Which of 13 crystals that contain barium has a density of states near the Fermi level of 0.129 states/eV per atom, within 0.030 states/eV per atom? This is answered by calculating the density of states near the Fermi level of one candidate at a time, with PW91 in SIESTA. Before these calculations, all structures were relaxed with a different method, PBE.

The search uses the mean atomic mass of each candidate, already known and given in this table.

```
candidate           mean atomic mass (u)
Ba2TiSnSe6 (Pmm2)                  91.51
Ba2CuSe3 (P-6)                     95.85
Ba2Pd4Bi3P (P4mm)                 135.83
BaPd2As2 (I4/mmm)                 100.00
BaAlCdSi2 (P3m1)                   66.58
BaCoCuAs2 (I-4m2)                  81.93
BaHfTi2O6 (R32)                    50.75
BaLi2Si (Pmmn)                     44.82
BaCuP (P6_3/mmc)                   77.28
BaSrMgReO6 (F-43m)                 53.15
Ba2NbRuO6 (P4/mmm)                 56.46
Ba2CuS3 (P-6)                      72.40
BaSrHfNbO6 (F-43m)                 59.23
```

The choice of candidates is guided by earlier results for crystals that contain barium. In these, a higher mean atomic mass has mostly come with a higher density of states near the Fermi level.

1. Ba2Pd4Bi3P is calculated first, with a result of 0.546 states/eV per atom.
2. To bring the result down, the search picks a crystal with a lower mean atomic mass: Ba2TiSnSe6 (91.51 u). It gives 0.297 states/eV per atom.
3. A linear estimate from the last two results places the target near a mean atomic mass of 61.61 u. The closest remaining candidate is BaSrHfNbO6, at 59.23 u. It gives 0.224 states/eV per atom.
4. Too high, so the next choice is BaLi2Si, whose mean atomic mass is lower (44.82 u). The result is 0.116 states/eV per atom.

This crystal fits the search, and no further candidates are needed.